At which pressure does the volume per atom of AlCuAg2 (P4/mmm) reach 14.814 Å³, within 0.080 Å³? We answer this with MACE-MPA-0 calculations in MACE. The choice of setting is limited to 0, 4, 8 and 16 GPa.

First run: 0 GPa, giving 15.574 Å³. The value so far is too high. Since pressure lowers the volume per atom, the next setting is 4 GPa. It gives 15.034 Å³. The last step went the right way but not far enough. The next run is at 8 GPa. It gives 14.610 Å³. 4 GPa and 8 GPa are neighbours, and the target of 14.814 Å³ falls between their results. Neither is within the tolerance. No setting meets the target. The nearest result is 14.610 Å³, from 8 GPa. Linear interpolation puts the target at about 6.1 GPa.